Tuning the density of NbCr2 (cubic Laves) by share of Cr replaced by Mo

This section reports on a search for the share of Cr replaced by Mo at which NbCr2 (cubic Laves) attains a density of 8.5 g/cm³, with a tolerance of 0.1 g/cm³. All runs use PET-OMat-S in UPET. Only the settings 0, 25, 50, 75 and 100 % are open to calculation in the present work.

The initial run was made at 25 % and produced 8.2 g/cm³. The result lies below the target. Since one run alone does not indicate the direction of change, a further calculation was performed at 0 %. It gave 7.8 g/cm³. A linear estimate from the last two results places the target at about 44 %. The run was made at 50 %, the closest setting available, and yielded 8.5 g/cm³. The tolerance is met, and the search is accordingly closed.